The question to be answered is which of 15 crystals that contain tantalum has a minimum direct gap of 1.143 eV, within 0.100 eV. The minimum direct gap is calculated for one candidate at a time with BLYP in SIESTA 5.4.2. The table below lists the volume per atom of the candidates, taken from earlier calculations.

| candidate | volume per atom (Å³) |
|---|---|
| ScTaO4 (P2/c) | 12.2 |
| LuTaO4 (P2/c) | 13.1 |
| ScTaPd2Ge2 (R3m) | 19.6 |
| TaAgO3 (cubic perovskite) | 13.1 |
| Li3TaO4 (Pmn2_1) | 12.2 |
| Ta2O5 (Cm) | 13.6 |
| Ta2O5 (Cmmm) | 14.4 |
| ScTaPd2Sn2 (R3m) | 22.0 |
| YTaO4 (P2/c) | 13.0 |
| NaLiTa2O6 (R32) | 11.9 |
| ScTaPd2Pb2 (R3m) | 23.2 |
| KTaO3 (cubic perovskite) | 13.4 |
| LaTaO4 (P2/c) | 14.6 |
| TaNbO5 (Pm) | 14.5 |
| Ta2O5 (C2/c) | 12.7 |

For crystals that contain tantalum, earlier results indicate that the minimum direct gap is mostly smaller where the volume per atom is larger. This trend is used in choosing the next candidate. For ScTaPd2Pb2, taken first, the minimum direct gap comes out as 0.895 eV. A value below the target calls for a crystal with a smaller volume per atom. The choice falls on ScTaPd2Sn2 (22.0 Å³), which yields 1.040 eV. This is too low, so a crystal with a smaller volume per atom is taken next: ScTaPd2Ge2, whose volume per atom is 19.6 Å³. It gives 1.169 eV. This crystal meets the target within the tolerance, and no further candidates are examined after three runs.